The task is to find, among 9 crystals of space group R-3, a crystal whose band gap is 6.25 eV, to within 0.20 eV. Each candidate is calculated in turn with mBJ in VASP 6.6.1. Before these calculations, the structures had been relaxed with another method, PBEsol. We start from the mean atomic mass, which is known for all candidates. It is listed here:

```
candidate  mean atomic mass (u)
Ga3InO6                   42.00
MgSiO3                    20.08
CaCdC2O6                  27.25
TaHO3                     45.99
TiZnO3                    32.25
Li8HfO6                   22.00
TaNbAg2O6                 58.56
MgSiSe3                   57.86
MgSiS3                    29.71
```

The choice is guided by earlier results for crystals of space group R-3. In these, a higher mean atomic mass mostly comes with a smaller band gap.

First we calculate TiZnO3 and obtain 3.92 eV. As the value falls short of the target, a crystal with a lower mean atomic mass is chosen next. This is MgSiO3, at 20.08 u, and the result is 8.01 eV. Joining the last two results with a straight line points to a mean atomic mass near 25.32 u. The closest remaining candidate is CaCdC2O6, at 27.25 u, which yields 6.38 eV. For CaCdC2O6 we obtain 6.38 eV, which meets the target. In total the search needed three runs.